Here I looked for the biaxial strain in the (001) plane that gives ZrHfNb2O8 (Pmm2) a volume per atom of 11.075 Å³, allowing a deviation of 0.020 Å³. All runs used PBE in Quantum ESPRESSO 7.5. One thing to be aware of is that the setting cannot be varied freely. Runs are possible at 0, +0.75, +1.5 and +2.25 % and at no other values.

Starting at +1.5 %, the value is 11.330 Å³. The current result is too high, and stretching a crystal usually gives it more volume. Putting those two together, the next setting to try was +0.75 %. It gave 11.203 Å³. The last two points, joined by a straight line, hit the target at about -0.01 %. The nearest setting to that is 0 %, which comes out at 11.081 Å³. This result is within the tolerance, which ends the search.